The question is which of 8 crystals of four elements reaches a band gap of 2.33 eV, within 0.10 eV. We answer it by calculating one candidate after the other with PBEsol in CP2K 2026.2. We did not relax the structures with the same method: that step had already been done with r2SCAN.

The table below lists the mean atomic mass of each candidate, which is already known.

| candidate | structure | mean atomic mass (u) |
|---|---|---|
| Sr2HfTiO6 | Amm2 | 49.8 |
| Ba2VBiN4 | P4mm | 73.8 |
| CaTi2PbO6 | Pmm2 | 43.9 |
| CuAgPdSn | R3m | 99.1 |
| Na3LiNb4O12 | C2 | 32.0 |
| TiTaVN3 | P-6 | 53.6 |
| LaScAl2O6 | Imm2 | 33.4 |
| LuScTa2O8 | C2 | 59.2 |

Earlier results for crystals of four elements show that those with a higher mean atomic mass mostly have a smaller band gap. We use this to guide the choice.

1. Starting with Ba2VBiN4, we obtain 0.00 eV.
2. The result is below the target. We therefore try CaTi2PbO6, with a lower mean atomic mass of 43.9 u, and obtain 2.31 eV.

That is close enough to the target of 2.33 eV, so this crystal is our answer.